Using PBEsol in CP2K 2026.2, the ionisation energy is calculated for candidates from a set of 11 films with (010) faces, one after another, until one reaches 4.375 eV within 0.100 eV.

Earlier calculations give the mean nearest-neighbour distance of each candidate, as listed in the following table.

```
candidate,crystal structure,film,mean nearest-neighbour distance (Å)
Ta2O5(010),Cmmm,13.1 Å,1.92
BaSrSn2S4(010),–,"12 Å, Sr at the surface",2.71
BaCaSn2S4(010),–,"12 Å, Ca at the surface",2.69
BaSn2PbS4(010),–,"12 Å, Pb at the surface",2.69
V2CdO6(010),C2/m,5.4 Å,1.75
In3Sb2P(010),Imm2,13.4 Å,2.66
ZnCdO2(010),Pmc2_1,18.0 Å,2.02
AlIn2As2P(010),Imm2,6.2 Å,2.53
NbGaO4(010),P2/c,11.1 Å,1.90
In6SbAs5(010),Cm,13.1 Å,2.66
GeSnO4(010),Cmmm,10.0 Å,1.96
```

Earlier results for films with (010) faces show that those with a larger mean nearest-neighbour distance mostly have a lower ionisation energy. This guides the choice of candidates.

The first calculation is made for AlIn2As2P(010) and yields 5.098 eV. The value exceeds the target. The next choice is BaSrSn2S4(010), which has a larger mean nearest-neighbour distance of 2.71 Å, and the calculation gives 4.107 eV. The result lies below the target, so the search turns to In3Sb2P(010), whose mean nearest-neighbour distance of 2.66 Å is smaller. Its calculated value is 4.473 eV. This is close enough to the target of 4.375 eV, and the search among the crystals ends here.